# Finding a crystal with the required substitution energy among indium-doped crystals

We seek, among 11 indium-doped crystals, one with a substitution energy of 7.96 eV (tolerance 0.20 eV). Candidates are calculated one by one with PBE in VASP. From earlier calculations, the distances to the site's neighbours of the candidates are as follows.

```
candidate,crystal structure,defect,mean distance to neighbours (Å)
Al2SbAs,P-4m2,"In-doped, cell of 32 atoms",2.7403
ZrHfSi2O8,I-4m2,"In-doped, cell of 48 atoms",1.9910
AlAgO2,R-3m,"In-doped, cell of 28 atoms",2.1561
LiPd3,Cu3Au type,"In-doped, cell of 32 atoms",2.8046
Sc2GaN3,P-3m1,"In-doped, cell of 24 atoms",2.2988
SiC,I-4m2,"In-doped, +0.5% biaxial strain in the (001) plane, cell of 32 atoms",2.1492
Al3GaSb4,R3m,"In-doped, cell of 32 atoms",2.8149
Si3Ge3N8,P-6,"In-doped, cell of 28 atoms",2.0486
AlNi,CsCl type,"In-doped, cell of 32 atoms",2.6068
Si2Ge3Sn,P3m1,"In-doped, cell of 24 atoms",2.6088
CaLu2S4,spinel,"In-doped, cell of 28 atoms",2.6740
```

Among indium-doped crystals, a larger distance to the site's neighbours has mostly gone with a lower substitution energy in earlier results, and we use this to choose.

Starting with In-doped CaLu2S4, the calculated substitution energy is 3.50 eV.

Below target, so the next candidate has a smaller distance to the site's neighbours. This is In-doped SiC, at 2.1492 Å, giving 4.29 eV.

The value is too low. Moving to a smaller distance to the site's neighbours, In-doped ZrHfSi2O8 (1.9910 Å) gives 7.93 eV.

The result agrees with the target of 7.96 eV within the tolerance, so this is the crystal sought.